Find the pressure for which the volume per atom of Cu (fcc) is 10.8 Å³, to within 0.1 Å³. The volume per atom comes from PET-OMat-S calculations in UPET. The available settings are 0, 4, 8 and 16 GPa. There are no runs at any other setting.

First run, at 0 GPa: 11.8 Å³. We know that pressure lowers the volume per atom. With the current value too high, that points to 4 GPa, and the run there gives 11.5 Å³. On a straight line through the last two results, the target sits at about 13.3 GPa. At 16 GPa, the nearest setting, we get 10.8 Å³. That is within the tolerance, so the search stops here.